Search over share of Ga replaced by Al for a target lattice parameter a of Ga2TeS2 (I4_1md)

Target: lattice parameter a of Ga2TeS2 (I4_1md) equal to 7.0421 Å, within 0.0020 Å. The share of Ga replaced by Al needed is found from PBEsol calculations in GPAW. The available settings are limited to 0, 25, 50, 75 and 100 %.

At 50 %, 7.0532 Å is obtained. The value is above the target. A second run at 100 % is made to find the direction and gives 7.0296 Å.

A straight line through the last two runs reaches the target at about 74 %. The nearest available setting, 75 %, gives 7.0422 Å. This meets the target of 7.0421 Å within the tolerance. No further runs were made.

A record of all runs, in chronological order, is given below.

| share replaced (%) | a (Å) |
|---|---|
| 50 | 7.0532 |
| 100 | 7.0296 |
| 75 | 7.0422 |